Finding the biaxial strain in the (001) plane that gives HfO2 (P4_2/nmc) its desired volume per atom

At which biaxial strain in the (001) plane does the volume per atom of HfO2 (P4_2/nmc) reach 11.462 Å³, within 0.060 Å³? Calculations with PBEsol in VASP are used to answer this question. Calculations are available only at the following settings: 0, +1.5, +3 and +4.5 %.

An initial run is made at 0 %, and it gives 10.790 Å³. It is well established that stretching a crystal usually gives it more volume. As the current result was too low, the setting +1.5 % was the sensible next choice, and it returned 11.054 Å³. Drawing a straight line through the last two points places the target near +3.8 %. The run is made at +4.5 %, the nearest possible setting, and returns 11.616 Å³. A linear estimate from the two most recent results points to roughly +3.7 %. The closest setting that can be used is +3 %, and it yields 11.329 Å³. This search finds no suitable setting. The results for the neighbouring settings +3 % and +4.5 % enclose 11.462 Å³, though neither comes within the tolerance. The nearer result belongs to +3 %, at 11.329 Å³, and a linear interpolation between the pair meets the target at about +3.7 %.